Screening crystals that contain lithium for a given Fermi velocity

We searched 13 crystals that contain lithium for a Fermi velocity of 6.384 ×10⁵ m/s within 0.300 ×10⁵ m/s, calculating one candidate at a time with PBE in VASP. Relaxation of the structures was done earlier with PBEsol.

Candidates and their mean atomic mass, known beforehand:

| candidate | structure | mean atomic mass (u) |
|---|---|---|
| Li2InPd | F-43m | 58.8 |
| LiZn | CsCl type | 36.2 |
| Li2GaRh | F-43m | 46.6 |
| LiIn2Ru | Heusler | 84.4 |
| LiRh | WC type | 54.9 |
| LiNiO2 | C2/m | 24.4 |
| LiBeCuIr | F-43m | 67.9 |
| LiNiO2 | R-3m | 24.4 |
| LiNiSO | P3m1 | 28.4 |
| LiTiO2 | R-3m | 21.7 |
| Li2AlAg | F-43m | 37.2 |
| LiMoO2 | R-3m | 33.7 |
| Li3Au | Fm-3m | 54.4 |

Earlier results for crystals that contain lithium show that those with a higher mean atomic mass mostly have a higher Fermi velocity, which guides the choice.

1. We start with LiNiO2 (R-3m), which gives 1.644 ×10⁵ m/s.
2. Too low. Next is LiRh, with the higher mean atomic mass of 54.9 u, giving 4.368 ×10⁵ m/s.
3. The last two results, joined by a straight line, suggest a mean atomic mass of roughly 77.5 u. The remaining candidate nearest to it, LiIn2Ru at 84.4 u, yields 6.462 ×10⁵ m/s.

The target, 6.384 ×10⁵ m/s, is met within tolerance, so the search ends with this crystal after three runs.